To locate the pressure that brings the lattice parameter c of Zr3HfS8 (I-42m) to 12.624 Å (tolerance 0.004 Å), we carried out a series of PBEsol calculations with the unnamed plane-wave code. Calculations are available only at the following settings: 0, 0.5, 1 and 1.5 GPa.

We began at 1.5 GPa, which yields 12.571 Å. It is known that pressure usually shortens the lattice parameters. As the value so far was too low, the search moved to 1 GPa, where the result was 12.598 Å. A straight line through the last two runs reaches the target at about 0.52 GPa. The nearest available setting, 0.5 GPa, gives 12.626 Å. The tolerance is thus satisfied, and the search terminates after three runs.